Screening films that contain niobium by density of states near the Fermi level

Which of the 9 films that contain niobium has a density of states near the Fermi level of 1.3 states/eV per atom, give or take 0.1 states/eV per atom? I checked one candidate at a time with PBE calculations in VASP 6.6.1. I have listed the mean nearest-neighbour distance for every candidate below, as known from earlier calculations.

| candidate | crystal structure | film | mean nearest-neighbour distance (Å) |
|---|---|---|---|
| TiNb(100) | Cmmm | 6.5 Å | 2.76 |
| TaNbC(11-20) | P3m1 | 6.3 Å | 2.12 |
| Nb2CN(11-20) | P3m1 | 8.3 Å | 2.02 |
| NbW2(100) | I4/mmm | 6.4 Å | 2.64 |
| NbPt2(010) | Immm | 9.9 Å | 2.77 |
| TiNb2CN2(10-10) | P-3m1 | 10.7 Å | 2.06 |
| Ti4NbN5(001) | Immm | 7.6 Å | 2.02 |
| NbWMo(100) | Fmm2 | 8.0 Å | 2.60 |
| Ti2Nb5(001) | – | 12 Å, Ti at the surface | 2.81 |

The guide here was a trend from earlier results for films that contain niobium, in which a larger mean nearest-neighbour distance mostly comes with a higher density of states near the Fermi level.

Starting with NbWMo(100), I got a density of states near the Fermi level of 1.0 states/eV per atom. To bring the value up, I chose Ti2Nb5(001), with a larger mean nearest-neighbour distance of 2.81 Å, and it gave 1.3 states/eV per atom. This one fits, and the search ended after two runs.